Dependence of the volume per atom of IrO2 (Pa-3) on biaxial strain in the (111) plane

This section determines the biaxial strain in the (111) plane for which the volume per atom of IrO2 (Pa-3) is 10.07 Å³ within 0.03 Å³. All runs use PET-OMat-S in UPET. Runs are available at -1, 0, +1 and +2 % and at no intermediate or further settings.

The first calculation is done at 0 % and gives 9.99 Å³.
Because stretching a crystal usually gives it more volume, a value that is too low indicates which side to search. The next setting was +1 %, and the result was 10.12 Å³.
The results for the neighbouring settings 0 % and +1 % enclose 10.07 Å³, but both miss it by more than the tolerance. The search therefore finds no suitable setting. The closest value is 10.12 Å³ for +1 %, and a straight line between the two results gives about +0.6 %.